Search over share of S replaced by Te for a prescribed lattice parameter a of Sn2SeS3 (single layer)

Target: lattice parameter a of Sn2SeS3 (single layer) equal to 3.71 Å, tolerance 0.01 Å. Variable: share of S replaced by Te. Method: PET-OMAD-S. Program: UPET. Runs are available only at the following settings: 0, 16.7, 50, 83.3 and 100 %.

At 83.3 %, the calculated value is 3.91 Å. Result too high. To establish the direction, the next run is at 50 %: 3.80 Å. A straight line through the two most recent results crosses the target at approximately 23 %. Calculated at 16.7 %: 3.71 Å. This is within the tolerance, and the search ends.